Objective: the biaxial strain in the (001) plane at which ScAlIn2N4 (P2/m) has a band gap of 0.669 eV, to within 0.010 eV. Method: PBE as implemented in CP2K. Calculations are available only at the following settings: -2, -1, 0, +1 and +2 %.

At 0 %, the initial calculation yields 0.744 eV. This is above the target. A second run at -2 % establishes the direction and gives 0.874 eV. A straight line through the last two runs reaches the target at about +1.2 %. The nearest available setting, +1 %, gives 0.667 eV. As this is within tolerance of the target value, no further runs are needed.